The task is to find the pressure at which Re (hcp) has a lattice parameter a of 2.751 Å, to within 0.001 Å. The lattice parameter a is calculated with PBEsol in VASP. Runs are possible at 0, 2, 4, 6 and 8 GPa and at no other setting.

The search begins with a run at 8 GPa, which gives 2.733 Å. It is known that pressure usually shortens the lattice parameters. Since the value so far is too low, this points the search toward 6 GPa, and that setting gives 2.737 Å. From a straight line through the two latest points, the target should be near −1.0 GPa. At 0 GPa, the nearest possible setting, we get 2.751 Å. This meets the target of 2.751 Å within the tolerance, and the search ends.